How the thickness of a film with (11-20) faces was adjusted to set the minimum direct gap of ZnHgTeSe (P3m1)

In this example we wanted to know at which thickness of a film with (11-20) faces the minimum direct gap of ZnHgTeSe (P3m1) reached 1.093 eV, within 0.030 eV. We answered this with PBEsol calculations in VASP. We restricted ourselves to 6.5, 8.6, 10.8 and 12.9 Å, because no calculations could be carried out at any other setting.

We began with a run at 12.9 Å, which gave 0.663 eV. We had started at one end of the range, and the result there was already too low. Because no setting lay further out on that side, the search could only continue in the other direction. The next run used 10.8 Å and returned 0.821 eV. We had moved the right way but not far enough. The next run, further on at 8.6 Å, gave 1.099 eV. That was close enough, and the search ended here.